At which share of Se replaced by S does the mean nearest-neighbour distance of NbSe2Br2 (C2/m) reach 2.43 Å, within 0.01 Å? Calculations with PBE+D3(BJ) in the unnamed plane-wave code answer this. The available runs use 0, 25, 50, 75 and 100 %, and nothing lies in between.

At 50 %, the first calculation yields 2.46 Å. Too high, and with only one run we cannot yet choose a direction. At 0 %, the second run yields 2.54 Å.

Drawing a straight line through the last two results, we expect the target at about 69 %. The closest setting we can use is 75 %, which yields 2.43 Å. That is close enough to the target of 2.43 Å, and the search ends here.